To find the pressure that gives NaN3 (R-3m) a density of 1.988 g/cm³ within 0.020 g/cm³, I ran a series of r2SCAN calculations with GPAW 26.7.0. Only a fixed set of settings could be run, namely 0, 1.5, 3 and 6 GPa.

I began at 0 GPa, which gave 1.891 g/cm³. It is known that pressure raises the density. Because the current value was too low, this pointed to 3 GPa as the next setting, and the run there gave 2.069 g/cm³. According to a linear estimate, the target lies at about 1.6 GPa. The run at 1.5 GPa, as close to this as the settings allow, gave 1.987 g/cm³. Since this value lies within the tolerance, no further runs were needed, and the search took three runs in total.